At which biaxial strain in the (001) plane does the mean nearest-neighbour distance of Si3Ge3N8 (Pm) reach 1.761 Å, within 0.001 Å? We answer this with PET-OMAD-S calculations in UPET. We can run calculations only at -1.6, -0.8, 0, +0.8 and +1.6 %.

A first run at +0.8 % returns 1.775 Å. Because stretching a crystal usually moves its atoms apart, a result that is too high points to 0 % as the next setting. That run gives 1.770 Å.

A straight line through the two latest results meets the target near -1.44 %, so the next run uses -1.6 % and returns 1.761 Å. After three runs, the setting -1.6 % gives 1.761 Å and so meets the target.

All runs described above appear in the table below, in the order in which they ran.

```
strain (%),mean nearest-neighbour distance (Å)
0.8,1.775
0,1.770
-1.6,1.761
```